# Finding the pressure at which Mo (bcc) reaches a target density

At which pressure does the density of Mo (bcc) reach 10.455 g/cm³, within 0.008 g/cm³? This section answers the question with MS2 calculations in GPAW 26.7.0. Calculations are available only at 0, 1.5, 3 and 4.5 GPa.

The initial run is made at 3 GPa and gives 10.405 g/cm³. It is known that pressure raises the density. Given a result that is too low, the search continued with 4.5 GPa, which gave 10.459 g/cm³. The result is close enough to 10.455 g/cm³ to lie within the tolerance, so the search stops here.